Which of the crystals that contain nitrogen has the wanted band gap

Search over 9 crystals that contain nitrogen. Target band gap: 1.7 eV within 0.2 eV. Each candidate is a separate HSE06 calculation in VASP. The input structures had been relaxed with r2SCAN first.

The table lists the mean atomic mass of all candidates, known beforehand.

\begin{tabular}{lr}
\hline
candidate & mean atomic mass (u) \\
\hline
Hf4CN3 (Cmmm) & 96.00 \\
MgZnW2N4 (Imm2) & 64.17 \\
YInN2 (R-3m) & 57.94 \\
Ga2BN3 (R3) & 32.05 \\
LuN (rock salt) & 94.49 \\
ScInBN3 (P-3m1) & 35.43 \\
Y3Sc4N7 (C2/m) & 38.90 \\
Si2PN3 (P2\_1) & 21.53 \\
Al2GaN3 (Cmc2\_1) & 27.62 \\
\hline
\end{tabular}

Known trend for crystals that contain nitrogen: as mean atomic mass rises, band gap mostly falls. The choice of candidates follows this. Ga2BN3 is calculated first. It gives 4.0 eV. Too high. So the next pick has a higher mean atomic mass. YInN2, with 57.94 u, gives 2.7 eV. The value is too high, so the search moves to a higher mean atomic mass. MgZnW2N4 has 64.17 u, and its result is 1.2 eV. End of search. The mean atomic mass of the wanted crystal should be between 57.94 u and 64.17 u. That estimate rests on the results and on the search rule. No untried candidate falls in this range. The closest result came from MgZnW2N4: 1.2 eV. Total: three runs.